Finding the biaxial strain in the (0001) plane that gives BN (P-6m2) a chosen minimum direct gap

We want to find the biaxial strain in the (0001) plane at which BN (P-6m2) has a minimum direct gap of 5.6 eV, within 0.1 eV. To find it, we use calculations with G0W0@PBE, carried out in VASP 6.6.1. The crystal structures were relaxed beforehand with r2SCAN+rVV10, a different method from the one used for these values. Calculations are available only at the following settings: 0, +1.5, +3 and +4.5 %.

We start at 0 % and obtain 6.1 eV. Since the first run already sat at one end of the range of settings and its value was too high, the remaining candidates all lie on one side of it. Of these, +3 % comes next, and it gives 5.8 eV.

A straight line through the last two runs reaches the target at about +5.0 %. The nearest available setting is +4.5 %, which gives 5.6 eV. This lies close enough to the target, and we stop here.